Which of 11 crystals that contain chlorine has a band gap of 1.2 eV, within 0.2 eV? To answer this, the band gap is computed for each candidate in turn, with PBE in Quantum ESPRESSO. The formation energy of each candidate, known from earlier calculations, is listed in the following table.

```
candidate    structure  formation energy (eV/atom)
Li10PNCl4           Pm                       -1.16
Cs2HfI3Cl3         R3m                       -1.74
CsRb3Br2Cl2     I4/mmm                       -1.92
CsNaCl2           R-3m                       -1.87
CsK3Cl4           R-3m                       -2.00
K2ReI4Cl2       I4/mmm                       -0.94
SrCaBr2Cl2         R3m                       -2.29
In4PClO4          C2/m                       -1.02
Ni4HCl            P2/m                        0.20
LiCl          wurtzite                       -1.89
BaCl2             Pnma                       -2.61
```

Among crystals that contain chlorine, earlier calculations indicate that those with a higher formation energy generally have a smaller band gap, and the selection was made on this basis.

The first candidate is K2ReI4Cl2, with a calculated band gap of 0.6 eV. The value falls short of the target. The next candidate therefore has a lower formation energy: Li10PNCl4, at -1.16 eV/atom, which gives 1.3 eV. Its value lies within the tolerance, and it is thus the crystal sought.